We search 10 crystals that contain aluminium for an effective hole mass of 2.02 mₑ, within 0.07 mₑ, with one PBEsol calculation in the unnamed plane-wave code per candidate.

Values of band gap for all candidates, taken from earlier calculations, are as follows.

```
candidate,band gap (eV)
Al3In3SbAs4P (Cm),0.64
AlGa3InN5 (R3m),0.77
AlGa2In2P5 (R3m),0.87
AlInS3 (R3c),1.59
Al2GaSb2P (I-4m2),0.35
Lu3AlO6 (R-3),4.27
Al3In2As5 (Imm2),0.69
Al5AsP4 (Imm2),1.30
Mg2AlAgS4 (I-42m),2.33
Al2Ga3InAs6 (P31m),0.41
```

The choice uses the trend found earlier for crystals that contain aluminium: a larger band gap mostly comes with a larger effective hole mass.

The first candidate, Al3In3SbAs4P, gives 0.17 mₑ. Too low. The next candidate has a larger band gap: Lu3AlO6, at 4.27 eV, gives 1.98 mₑ. It is thus the crystal sought, identified after two runs.